For MnFeCoNi (P2/m), find the biaxial strain in the (001) plane that gives a mean nearest-neighbour distance of 2.4627 Å, to within 0.0040 Å. You compute each setting with PBE in VASP. You can run the calculation only at -2.25, -1.5, -0.75 and 0 %.

The first run, at 0 %, gives 2.4729 Å. So far the result is too high. We know that stretching a crystal usually moves its atoms apart. This tells us which side to search, and the next run uses −1.5 %, which gives 2.4359 Å. A straight line through the last two runs reaches the target at about −0.41 %. The nearest available setting is −0.75 %, which gives 2.4545 Å. None of the available settings works. The results for −0.75 % and 0 % enclose the target of 2.4627 Å, and both lie outside the tolerance. Of the two, −0.75 % comes closest with 2.4545 Å. A linear estimate places the target at about −0.42 %.